The task is to find, among 12 crystals that contain sulfur, a crystal with a mean nearest-neighbour distance of 2.33 Å, to within 0.02 Å. Each candidate is calculated separately with PET-OMat-S+D3(BJ) in UPET 0.3.1. Below, the candidates are listed with their known mean atomic mass.

```
candidate	structure	mean atomic mass (u)
MgZn2HgSe2S2	P1	72.21
CS2	rutile	25.38
TaCu3S4	P-43m	62.48
MoSeS	Cm	68.99
W2SeS3	Pmm2	90.47
Mg2SeS	P-4m2	39.91
GaIn3Se3S	P3m1	85.39
HfSn2Se2S4	P3m1	78.01
Cd4GeS6	Cc	64.97
Bi2SeSCl2	Pmc2_1	99.98
Ga2SeS	Cm	62.62
La2Se2S	P-6m2	93.56
```

Earlier results for crystals that contain sulfur suggest a rule. Those with a higher mean atomic mass mostly show a larger mean nearest-neighbour distance, and this steers the choice. The search begins with W2SeS3, which gives 2.43 Å. The value is too high. GaIn3Se3S, with a lower mean atomic mass of 85.39 u, comes next and gives 2.59 Å. With GaIn3Se3S the result got worse, contrary to the rule of thumb. This shows that the mean atomic mass is only a rough guide. We continue. Since the value is above the target, the next choice is MoSeS, whose mean atomic mass is lower at 68.99 u. The result is 2.44 Å. Drawing a straight line through the last two results gives a mean atomic mass of about 56.96 u for the target. Next, then, is TaCu3S4 (62.48 u), with 2.33 Å. The search ends with this crystal, which meets the target after four runs.